For Si5Ge6Sn (Pm), the aim is a bulk modulus of 77.92 GPa within 6.00 GPa, reached by varying the share of Ge replaced by C. The runs use PET-MAD-S 1.6 in UPET. Runs can be carried out at 16.7, 66.7, 83.3 and 100 %, and at no other setting.

Starting at 100 %, the calculation returns 196.57 GPa. The value from the first run, made at the end of the available range, is too high. The search accordingly moves to the settings that remain on one side, beginning with 83.3 %, which gives 168.34 GPa. The last two runs, joined by a straight line, point to roughly 30 %. At 16.7 %, the closest setting that can be used, the result is 80.97 GPa. The target of 77.92 GPa is thereby met within the tolerance, and the search ends after three runs.